The search covers 14 films that contain oxygen, looking for an electron affinity of 1.410 eV within 0.200 eV, and each candidate is calculated individually with PBEsol in Quantum ESPRESSO. From earlier calculations, the band gap of each candidate is already known:

```
candidate         crystal structure    film  band gap (eV)
Li2NbSbO6(11-20)                R-3   5.1 Å          2.578
SiGeO4(100)                  Pmn2_1   8.3 Å          1.176
NaClO4(001)                    Cmcm  10.7 Å          5.584
Bi2SO2(101)                  I4/mmm   3.6 Å          1.818
KSbO3(11-20)                    R-3   5.4 Å          2.515
ZrO2(001)                  P4_2/mnm   4.8 Å          2.557
BeO(10-10)                 wurtzite  18.7 Å          5.782
KClO4(001)                     Pnma   3.6 Å          5.639
NaScSi2O6(001)                 C2/c  10.3 Å          2.416
SrHfO3(001)                    Pnma   5.7 Å          3.285
La2MgTiO6(11-20)                R-3  11.1 Å          3.189
Ga2O3(100)                     C2/m   6.0 Å          2.265
PbO2(110)                    rutile   7.1 Å          0.416
NaNbO3(11-20)                   R3c   8.2 Å          2.835
```

Among films that contain oxygen, earlier results indicate that a larger band gap usually goes with a smaller electron affinity. That trend is used to guide the search.

The first candidate is ZrO2(001), and its electron affinity comes out at 2.139 eV.

That is too high, so the next candidate should have a band gap that is larger: La2MgTiO6(11-20), with 3.189 eV. It gives 2.869 eV.

For La2MgTiO6(11-20) the value went the wrong way despite the rule of thumb, which shows that the band gap alone does not decide the outcome. Even so, the search goes on. As the result lies above the target, the search continues with NaClO4(001), where the band gap is larger at 5.584 eV, and obtains 2.005 eV.

Being too high, this calls for a candidate with a band gap that is larger. BeO(10-10), at 5.782 eV, gives 1.349 eV.

This is the one we were after, which ends the search after four runs.